Which of 15 crystals of space group P1 that contain sulfur reaches a density of 4.791 g/cm³, within 0.080 g/cm³? To answer this, I computed the density of one candidate at a time with r2SCAN in VASP. The following table lists the mean atomic mass, already known for every candidate.

```
candidate,mean atomic mass (u)
SiGeS3O,35.5
Ge2SnS2O4,43.6
Hf2Sn2TeSe4S3,94.5
AlGaIn2S6,51.9
Cu4SiGeS6,45.6
GeSnTeS3,69.2
Al3GaTe2Se2S2,62.8
Ga2Ag2SeS3,66.3
CuAg3Ge2S6,60.4
In2CdSeS3,73.9
TiGe2S2O4,35.7
ZnCu2SnSe3S,72.5
Mg4Ga2Ag2Se3S5,53.1
ZrHfSe2S2,82.0
CdPb3Te2SeS,137.5
```

For crystals of space group P1 that contain sulfur, previous results indicate that the density is mostly higher when the mean atomic mass is higher. This guided my selection.

1. I began with Cu4SiGeS6 and found a density of 4.245 g/cm³.
2. With the result too low, I selected CuAg3Ge2S6, which has a higher mean atomic mass of 60.4 u. It yielded 4.761 g/cm³.

This agrees with 4.791 g/cm³ within the tolerance, so no further candidates needed to be examined.